For Sb10Te3 (R-3m), the biaxial strain in the (0001) plane is sought at which the volume per atom comes to 29.76 Å³, with a tolerance of 0.08 Å³. The runs are PBEsol calculations performed in VASP 6.6.1. Calculations can be carried out only at -3, -1.5, 0, +1.5 and +3 %.

The initial run is made at 0 % and yields 30.46 Å³.

The current value is too high. It is known that stretching a crystal usually gives it more volume. The search therefore moves to -3 %, which yields 29.74 Å³.

This value meets the target of 29.76 Å³ within the tolerance, and no further run is needed.